Which of 10 crystals that contain niobium has a formation energy of -2.74 eV/atom, within 0.09 eV/atom? We calculate the formation energy for one candidate at a time, with SevenNet-0 in SevenNet 0.13.0.

The mean nearest-neighbour distance of each candidate is known from earlier calculations:

```
candidate             mean nearest-neighbour distance (Å)
Nb2CrCN2 (Imm2)                                      2.12
LuScTaNbO8 (P2)                                      1.98
Hf2NbN3 (Immm)                                       2.22
K3Nb2SbO9 (P4/mmm)                                   2.19
Sc2NbPb4BiO12 (Pmm2)                                 2.11
TaNbN2 (P-62m)                                       2.24
Zr3NbC4 (R-3m)                                       2.32
Nb2W3 (C2/m)                                         2.73
Na4Ta3NbO12 (Im-3m)                                  2.16
Zr2NbO6 (P-3m1)                                      2.18
```

In earlier results for crystals that contain niobium, the formation energy is mostly higher where the mean nearest-neighbour distance is larger. This is used to pick candidates.

Run 1, Zr3NbC4: -0.80 eV/atom.

The result is above the target, so the next candidate has a smaller mean nearest-neighbour distance. LuScTaNbO8, at 1.98 Å, gives -3.19 eV/atom.

The last two results, joined by a straight line, point to a mean nearest-neighbour distance near 2.04 Å. Among those left, Sc2NbPb4BiO12 at 2.11 Å is closest, and it gives -1.94 eV/atom.

The search has ended without a match. The results so far and the search rule put the wanted mean nearest-neighbour distance between 1.98 Å and 2.11 Å, but no untried candidate falls in that range. The closest result came from LuScTaNbO8, with -3.19 eV/atom.